Finding the biaxial strain in the (0001) plane at which Ge3Sn (P3m1) has the desired volume per atom

At what biaxial strain in the (0001) plane does the volume per atom of Ge3Sn (P3m1) reach 26.68 Å³, within 0.05 Å³? This is determined by calculations with PET-OMat-S in UPET 0.3.1. Calculations are possible at -0.8, 0, +0.8 and +1.6 % and at no other settings.

The initial run at 0 % gives a value of 27.08 Å³.

The value obtained is too high. Physically, stretching a crystal usually gives it more volume. The search accordingly proceeds to −0.8 %, with a result of 26.71 Å³. The target is 26.68 Å³, and this result falls within the tolerance. The search ends after two runs.